Finding the thickness of a film with (001) faces at which IrO2 (I4_1/amd) reaches a chosen density of states near the Fermi level

The task is to find the thickness of a film with (001) faces at which IrO2 (I4_1/amd) has a density of states near the Fermi level of 0.76 states/eV per atom, allowing a deviation of 0.01 states/eV per atom. To do so, we perform calculations with PBEsol in Quantum ESPRESSO. Only the settings 4.8, 7.2, 9.6 and 12.1 Å are available for the calculations.

The first run, at 4.8 Å, gives 0.98 states/eV per atom.

Since the first run sat at the edge of the available settings and its value was too high, the remaining settings all lie on one side. Of these, 7.2 Å is tried next and gives 0.82 states/eV per atom.

We moved the right way, but not far enough. The next run is therefore at 9.6 Å, further on, and gives 0.77 states/eV per atom.

This meets the target of 0.76 states/eV per atom: at 9.6 Å, the value is 0.77 states/eV per atom. In total, three runs were needed.